Choice of strain along [100] under uniaxial stress for a target transverse strain of Zn2Hg2SeS3 (Pmm2)

Runs with PBE in VASP determine at which strain along [100] under uniaxial stress the transverse strain of Zn2Hg2SeS3 (Pmm2) comes to 0.516 %, within 0.050 %. The available settings are limited to -1.6, -0.8, +0.8 and +1.6 %.

The run at +1.6 % comes first and gives -0.508 %. The current value is too low, and a crystal that is stretched in one direction usually shrinks across it. The search therefore moves to +0.8 %, which yields -0.250 %. A linear estimate from the last two runs gives about -1.58 %. The closest setting available is -1.6 %, which yields 0.515 %. This lies within the tolerance, and the search is complete.